Calculations with PBE in GPAW 26.7.0 are used to find out at which thickness of a film with (11-20) faces the ionisation energy of ZnSiN2 (P3m1) equals 5.146 eV, within 0.020 eV. Only the following settings are available for runs: 4.6, 6.2, 7.7 and 9.2 Å.

The first run, at 4.6 Å, gives 5.585 eV.

The result at the extreme setting exceeds the target, which leaves settings on a single side. Of these, 7.7 Å is the next to run, and it returns 5.209 eV.

The change was in the right direction but too small. Going further, to 9.2 Å, we find 5.138 eV.

Since this is within the tolerance, the search is finished after three runs.